What strain along [001] under uniaxial stress gives Nb3Sb (Pm-3n) the wanted volume per atom

Aim of these runs: find the strain along [001] under uniaxial stress at which the volume per atom of Nb3Sb (Pm-3n) comes to 17.651 Å³ within 0.020 Å³. Method: PBEsol, program: the unnamed code. My calculations are restricted to -3.6, -2.4, -1.2 and 0 %, so the answer has to come from those runs.

First run at 0 %: 17.953 Å³. Stretching a crystal usually gives it more volume. With the current value too high, that points me to −1.2 %, and the run there gives 17.852 Å³. A straight line through the last two runs reaches the target at about −3.6 %. The nearest available setting is −3.6 %, which gives 17.646 Å³. This is close enough to 17.651 Å³, and the search ends.

I list the runs above again in the table, in the order in which they were made.

```
strain (%),volume per atom (Å³)
0,17.953
-1.2,17.852
-3.6,17.646
```